Screening crystals that contain tantalum for a target Young's modulus

We have 11 crystals that contain tantalum. We want one with a Young's modulus of 85.8 GPa, give or take 10.0 GPa. Each candidate is calculated in turn, using PET-OMAD-S in UPET. Earlier calculations give the formation energy of each candidate. They are listed below.

<table>
<tr><th>candidate</th><th>formation energy (eV/atom)</th></tr>
<tr><td>TaW2Mo (P4/mmm)</td><td>−0.056</td></tr>
<tr><td>Ta2NbRu3 (P4/mmm)</td><td>−0.272</td></tr>
<tr><td>Ta3Pt (Pm-3n)</td><td>−0.435</td></tr>
<tr><td>TiTaMo2 (P4/mmm)</td><td>−0.105</td></tr>
<tr><td>Ti3Ta3Si4 (Amm2)</td><td>−0.799</td></tr>
<tr><td>ZrTa3Si4 (Pmm2)</td><td>−0.394</td></tr>
<tr><td>HfTaVC3 (Imm2)</td><td>−0.702</td></tr>
<tr><td>Ta3Al3N8 (R-3m)</td><td>−1.174</td></tr>
<tr><td>HfTa2Si6 (C222)</td><td>−0.583</td></tr>
<tr><td>TiTa2C3 (Immm)</td><td>−0.836</td></tr>
<tr><td>Li2ScTaTe4 (P2/m)</td><td>−0.808</td></tr>
</table>

Among crystals that contain tantalum, a higher formation energy mostly goes with a lower Young's modulus. This guides our choice.

1. We begin with HfTaVC3. Its calculated Young's modulus is 393.6 GPa.
2. Above the target, so the next candidate should have a higher formation energy. TiTaMo2, at −0.105 eV/atom, gives 91.7 GPa.

This crystal meets the target, 85.8 GPa, and we stop after two runs.